Search among 11 crystals that contain silver for one with a mean nearest-neighbour distance of 2.69 Å, with a tolerance of 0.03 Å. The mean nearest-neighbour distance of each candidate is calculated in turn, with PBEsol in VASP. Known mean atomic mass for all candidates:

```
candidate	mean atomic mass (u)
In3AgAs2Te2 (P-4m2)	107.17
LaCoAgGe2 (I-4m2)	90.19
CdAgPO4 (Cmcm)	45.04
CaLiAlAg (F-43m)	45.47
NaTa2AgO6 (Amm2)	58.88
In3Ag3Sn2 (Pmm2)	113.19
AgAuSn6Bi2 (P2)	143.51
CuAgAuSn (F-43m)	121.77
CuAg2PSe4 (I-4)	78.27
Na3AgO (Pm-3m)	38.57
AlCoCu4Ag2 (Pmm2)	69.48
```

Within crystals that contain silver, earlier results mostly pair a higher mean atomic mass with a larger mean nearest-neighbour distance. The selection follows this.

The search starts with LaCoAgGe2, whose mean nearest-neighbour distance comes out at 2.64 Å.

With the value too low, In3AgAs2Te2 comes next for its higher mean atomic mass of 107.17 u, and it gives 2.68 Å.

That matches the target within tolerance, and the search ends with this crystal.